Here the pressure is varied until the static permittivity of Al3InN4 (Pm-3m) comes to 34, allowing 1 either way. Each run is an LDA calculation in Quantum ESPRESSO 7.5. Only the following settings can be run: 0, 3, 6 and 9 GPa.

At 0 GPa the result is 42.

The first run used a setting at one end of the range, and its value came out too high. That leaves only the settings on one side, so the next run uses 3 GPa. It gives 38.

A linear estimate based on the last two runs suggests 6.0 GPa. The closest setting is 6 GPa, and the calculation there gives 35.

That is within tolerance of the target, so the search stops here.